# Matching a target longitudinal speed of sound within crystals that contain iodine

The question is which of 11 crystals that contain iodine reaches a longitudinal speed of sound of 3.779 km/s within 0.070 km/s. Each candidate gets its own PBEsol calculation in Quantum ESPRESSO.

Below is the mean nearest-neighbour distance of each candidate, taken from earlier calculations.

| candidate | structure | mean nearest-neighbour distance (Å) |
|---|---|---|
| LiIO3 | P6_3 | 1.8956 |
| CuI | zinc blende | 2.5706 |
| Li4I3Br | Pm-3m | 2.9000 |
| NaIO4 | I4_1/a | 1.9179 |
| RbI | rock salt | 3.6460 |
| MgZr2IN3 | P4/mmm | 2.2991 |
| Li4IBr3 | Pm-3m | 2.7783 |
| Cs4I3Cl | Im-3m | 3.8300 |
| CsRbICl | P4mm | 3.3807 |
| Li6I3N | P-3m1 | 2.4559 |
| RbI | CsCl type | 3.7692 |

I rely on a trend seen in earlier results for crystals that contain iodine: those with a larger mean nearest-neighbour distance mostly have a lower longitudinal speed of sound.

The first candidate is Cs4I3Cl, and its longitudinal speed of sound comes out as 2.323 km/s. The result is too low. Next is Li4IBr3, whose mean nearest-neighbour distance is smaller at 2.7783 Å, and it gives 3.615 km/s. Going by a straight line through the last two results, the target lies near a mean nearest-neighbour distance of 2.6448 Å. The closest remaining candidate is CuI, at 2.5706 Å, which gives 3.425 km/s. The result for CuI moved away from the target, against the rule of thumb, so the mean nearest-neighbour distance is not all that counts. I continue the search. To bring the value up I go to a smaller mean nearest-neighbour distance: MgZr2IN3 at 2.2991 Å gives 5.671 km/s. The last two results define a straight line that reaches the target at a mean nearest-neighbour distance of about 2.5278 Å. Of the candidates not yet calculated, Li6I3N (2.4559 Å) is closest, and its result is 3.754 km/s. This is the crystal I was looking for.